The task is to find, among 13 crystals of three elements, one with a maximum zone-centre phonon frequency without LO shift within 20.00 cm⁻¹ of 231.36 cm⁻¹. Each candidate requires a separate revPBE+D3(BJ) calculation in CP2K. The table lists the mean nearest-neighbour distance of each candidate as obtained in earlier calculations.

| candidate | mean nearest-neighbour distance (Å) |
|---|---|
| ZnGeN2 (R3m) | 1.878 |
| CaSeO4 (F-43m) | 1.912 |
| Hg5TeSe4 (I-4m2) | 2.689 |
| In2AsP (P-4m2) | 2.577 |
| SrSn2As2 (R-3m) | 2.849 |
| Al2AsP (R-3m) | 2.509 |
| In2SbP (R3m) | 2.622 |
| Cd2TeSe (R3m) | 2.685 |
| Al2AsP (R3m) | 2.364 |
| In2AsN (P-4m2) | 2.338 |
| Ba2SbI (P4/mmm) | 3.470 |
| As2Te2S (R3m) | 2.719 |
| ZnSnN2 (P3m1) | 2.045 |

Earlier results for crystals of three elements show that those with a larger mean nearest-neighbour distance mostly have a lower maximum zone-centre phonon frequency without LO shift. This guides the choice of the next candidate.

The first run, on ZnSnN2, yields 603.56 cm⁻¹. The value is above the target, which calls for a larger mean nearest-neighbour distance. As2Te2S, at 2.719 Å, gives 238.10 cm⁻¹. The tolerance is met, and this crystal is the one looked for. The search took two runs.